# Finding the pressure that gives WMo3Se2S6 (Cm) a target lattice parameter a

The task is to find the pressure at which WMo3Se2S6 (Cm) has a lattice parameter a of 24.29 Å, within 0.07 Å. Calculations with r2SCAN+D3(BJ) in GPAW 26.7.0 provide the answer. Only the settings 0, 1.5, 3 and 6 GPa are available for runs.

Run one uses 0 GPa and returns 25.65 Å. The current value is too high. From physics we know that pressure usually shortens the lattice parameters, so 1.5 GPa is the sensible next choice. It yields 25.15 Å. A straight line through the two latest points meets the target at roughly 4.1 GPa. At 3 GPa, the nearest setting, the result is 24.80 Å. The last two runs, joined by a straight line, suggest about 5.2 GPa. The closest available choice is 6 GPa, and it yields 24.30 Å. That meets the target within the tolerance. The search ends here, after four runs.